# Co7Ir3 (P3m1): setting the volume per atom by means of the pressure

A search was made for the pressure at which the volume per atom of Co7Ir3 (P3m1) equals 11.915 Å³ to within 0.020 Å³, using r2SCAN as implemented in VASP. Only the settings 0, 2.5, 5 and 10 GPa can be examined, as the runs are restricted to these values.

The first calculation, at 0 GPa, gives 12.143 Å³. It is known that pressure lowers the volume per atom. As the result so far was too high, the search continued with 5 GPa, yielding 11.917 Å³. That result falls within the tolerance, which brought the search to an end.